Finding the strain along [001] under uniaxial stress that gives SrTi2PbO6 (Fm-3m) a target density

The aim is to find the strain along [001] under uniaxial stress that brings the density of SrTi2PbO6 (Fm-3m) to 6.85 g/cm³, within 0.01 g/cm³. Each run is a PET-MAD-S 1.6+D3(BJ) calculation in UPET 0.3.1. For reference, the available settings are -2, -1, 0, +1 and +2 %, and no others.

A first run is made at 0 %. The result is 6.78 g/cm³. The current value is too low. From physics, stretching a crystal usually lowers its density, so the search steps to -1 %. This gives 6.82 g/cm³. A linear estimate based on the two most recent runs points to about -1.7 %. Running at the nearest setting, -2 %, gives 6.85 g/cm³. The value is now close enough to 6.85 g/cm³, and the search ends after three runs.

For reference, the runs above are collected below in the order they were made.

| strain (%) | density (g/cm³) |
|---|---|
| 0 | 6.78 |
| -1 | 6.82 |
| -2 | 6.85 |